### Matching a target refractive index within crystals that contain barium

This section searches 13 crystals that contain barium for a refractive index of 1.937, with a tolerance of 0.020. The refractive index is calculated for each candidate in turn, with LDA in the unnamed plane-wave code.

The candidates and their band gap, as found in earlier calculations, are as follows.

| candidate | band gap (eV) |
|---|---|
| Ba2HfTiO6 (Fm-3m) | 2.51 |
| BaSnO3 (cubic perovskite) | 1.14 |
| Ba4I7Cl (Pm) | 2.88 |
| BaTiO3 (Amm2) | 2.02 |
| Ba4ICl7 (Pm) | 3.89 |
| Ba4I5Cl3 (Pm) | 3.33 |
| BaCl2 (Pnma) | 4.64 |
| BaI2 (Pnma) | 2.93 |
| BaS2 (C2/c) | 1.36 |
| BaSrTi2O6 (Amm2) | 1.94 |
| BaTiO3 (cubic perovskite) | 1.83 |
| BaBiAsO6 (P312) | 1.82 |
| BaZrO3 (cubic perovskite) | 3.20 |

Among crystals that contain barium, a larger band gap has mostly gone with a lower refractive index in earlier results, and the search uses this as a guide.

Starting with BaBiAsO6, the refractive index comes out at 2.047.

That is too high, so a crystal with a larger band gap comes next: Ba2HfTiO6, whose band gap is 2.51 eV. It gives 2.360.

The result for Ba2HfTiO6 moved away from the target, against the rule of thumb, so the band gap is not all that counts. The search continues. Since the value is too high, the search turns to a larger band gap, choosing BaCl2 (4.64 eV). It gives 1.877.

That is too low, so a crystal with a smaller band gap comes next: Ba4ICl7, whose band gap is 3.89 eV. It gives 1.927.

This is the crystal the search was looking for, found after four runs.